Which biaxial strain in the (10-10) plane brings the strain normal to the plane of AlN (wurtzite) to 0.63 %, within 0.10 %? Calculations with MEAM, done in LAMMPS, settle this. The available settings are -1, -0.5, +0.5 and +1 %. No other setting can be run.

Run 1 is at -1 %. It gives 1.23 %.

The value so far is too high. Since a crystal that is stretched in a plane usually gets thinner across it, the next setting is +0.5 %. It gives -0.57 %.

A linear estimate from the last two runs gives about -0.50 %. The run is made at -0.5 %, the nearest setting. Result: 0.58 %.

This is close enough. The search stops.